Which of 11 crystals that contain titanium has a maximum zone-centre phonon frequency without LO shift of 920.86 cm⁻¹, within 20.00 cm⁻¹? To find out, the maximum zone-centre phonon frequency without LO shift is calculated with SevenNet-0 in SevenNet 0.13.0 for one candidate at a time. The table below lists the mean nearest-neighbour distance of each candidate, as known from earlier calculations.

| candidate | mean nearest-neighbour distance (Å) |
|---|---|
| TiZn2Co (P4/mmm) | 2.542 |
| Ti3CN2 (P-3m1) | 2.130 |
| TiVO4 (Pmc2_1) | 1.816 |
| TiFe2BiO6 (R3) | 2.002 |
| TiCo3Rh3W (P-4m2) | 2.605 |
| Ba3Ti2RuO9 (P4/mmm) | 2.179 |
| Ti3Ta4C7 (Cm) | 2.184 |
| Ba2SrTi3O9 (P4mm) | 2.082 |
| Ba2TiNbTe6 (P-3m1) | 3.010 |
| Zr2TiC (P6_3/mmc) | 2.492 |
| Ti2N (CdI2 type) | 2.083 |

Earlier results for crystals that contain titanium show that those with a larger mean nearest-neighbour distance mostly have a lower maximum zone-centre phonon frequency without LO shift. We use this to guide the choice among the candidates.

We begin with TiCo3Rh3W, whose maximum zone-centre phonon frequency without LO shift comes out at 199.43 cm⁻¹.

We are below the target, so a crystal with a smaller mean nearest-neighbour distance comes next. For TiVO4, with 1.816 Å, the value is 916.07 cm⁻¹.

This value lies within the tolerance of the target, so this crystal is the one we were looking for.